The search covers 11 crystals of space group Pbcn and stops at one whose lattice parameter c is 4.5247 Å, within 0.0300 Å. Calculations use PBEsol in GPAW 26.7.0, one candidate per run.

Already known for every candidate is the mean atomic mass, listed here:

\begin{tabular}{lr}
\hline
candidate & mean atomic mass (u) \\
\hline
TiO2 & 27 \\
SnO2 & 50 \\
SiO2 & 20 \\
W2C & 127 \\
Ru2Si3 & 57 \\
Ta2C & 125 \\
GeO2 & 35 \\
CdCl2 & 61 \\
ZrO2 & 41 \\
Mo2C & 68 \\
Al2O3 & 20 \\
\hline
\end{tabular}

In crystals of space group Pbcn, the lattice parameter c is mostly larger when the mean atomic mass is higher, as earlier results show. The search uses this trend to pick candidates. The search starts with SnO2, which gives 5.2397 Å. Since the value is above the target, a crystal with a lower mean atomic mass is chosen next. This is SiO2, at 20 u, and it gives 4.5173 Å. This crystal meets the target of 4.5247 Å, found after two runs.